# The thickness of a film with (110) faces at which AlSb (zinc blende) reaches the minimum direct gap I was after

Using PBEsol+D3(BJ) in PySCF, I looked for the thickness of a film with (110) faces at which the minimum direct gap of AlSb (zinc blende) equals 1.227 eV to within 0.010 eV. Before these calculations, I had relaxed the crystal structures with PBE. I could only run the calculations at 4.4, 8.8, 13.2 and 17.6 Å, so the answer has to come from those settings.

The first calculation, at 4.4 Å, comes out at 1.541 eV. At the edge of the available range, the first setting gives a value above the target. The search is thus restricted to one side. Setting 8.8 Å is tried next and yields 1.228 eV. This falls within the tolerance, and I stopped there.